We search 12 crystals that contain tin for a net spin moment per atom of 0.211 μB, allowing a deviation of 0.050 μB. The calculations, one candidate at a time, use PBE in Quantum ESPRESSO.

For every candidate the density of states near the Fermi level is known from earlier calculations, and the table below summarises these values.

| candidate | DOS within 0.2 eV of the Fermi level (states/eV per atom) |
|---|---|
| MnCu2SnS4 (I-42m) | 0.12 |
| IrSnO4 (Cmmm) | 0.41 |
| MnNi2Sn (Heusler) | 0.64 |
| CoSnN2 (P3m1) | 0.42 |
| Co2AgSn (F-43m) | 1.35 |
| La2CuSnO6 (R-3) | 0.30 |
| Mn2FeSn (Ama2) | 0.97 |
| ZnCoNiSn (P4mm) | 0.54 |
| NiSnPF (P4/mmm) | 1.08 |
| MgCo2Sn2S2 (C2/m) | 0.49 |
| Fe3SnPb (R-3m) | 0.61 |
| MnGeSn (P4/nmm) | 0.70 |

The choice of candidates is guided by earlier results for crystals that contain tin, in which a higher density of states near the Fermi level mostly comes with a larger net spin moment per atom.

1. As a first candidate we take MgCo2Sn2S2, which gives 0.123 μB.
2. Since we are below the target, the next candidate should have a higher density of states near the Fermi level. We choose ZnCoNiSn, whose density of states near the Fermi level is 0.54 states/eV per atom, and get 0.191 μB.

This is the crystal we wanted, found after two runs.